The aim here is to find the biaxial strain in the (100) plane for which MoSeS (Cm) has a density of 5.991 g/cm³, to within 0.007 g/cm³. Calculations were carried out with SevenNet at the SevenNet-l3i5+D3(BJ) level. Runs are available at 0, +0.5, +1 and +1.5 % and at no other settings.

The first run, at 0 %, gives 6.130 g/cm³.

The value obtained so far is too high. Since stretching a crystal usually lowers its density, the next run was made at +1 %, which gives 6.037 g/cm³.

A linear estimate based on the last two points places the target near +1.49 %. We therefore ran at +1.5 %, the closest setting available, and obtained 5.992 g/cm³.

With the target of 5.991 g/cm³ now matched within the tolerance, the search ends after three runs.